**Finding the strain along [010] under uniaxial stress that gives Ti2Pt2SiGe (Pmn2_1) a chosen volume per atom**

Which strain along [010] under uniaxial stress gives Ti2Pt2SiGe (Pmn2_1) a volume per atom of 14.912 Å³, within 0.006 Å³? Runs with PBEsol in VASP settle it. The available settings are -1, -0.5, 0, +0.5 and +1 %, and no others can be run.

Starting at +1 % gives 15.000 Å³. So far the result is too high. Because stretching a crystal usually gives it more volume, the search moves to +0.5 %, which gives 14.969 Å³. The last two results, joined by a straight line, hit the target at about −0.42 %. A run at −0.5 %, the nearest setting, gives 14.909 Å³. This is within the tolerance of the target, so the search ends.

Below are the runs in sequence, as described above.

```
strain (%)  volume per atom (Å³)
1                         15.000
0.5                       14.969
−0.5                      14.909
```